At which biaxial strain in the (0001) plane does the density of Mg2HgTe2Se (P3m1) reach 5.157 g/cm³, within 0.010 g/cm³? This is answered with PBEsol calculations in VASP. Calculations can be carried out only at the following settings: -1.2, 0, +1.2 and +2.4 %.

The search starts at −1.2 %, which gives 5.229 g/cm³. It is known that stretching a crystal usually lowers its density. With the current value too high, the search moves to +1.2 %, and the run returns 5.091 g/cm³. Using a straight line through the last two runs, the estimate is about +0.1 %. The nearest setting, 0 %, yields 5.160 g/cm³. This meets the target of 5.157 g/cm³ within the tolerance, and no further runs are needed after three runs.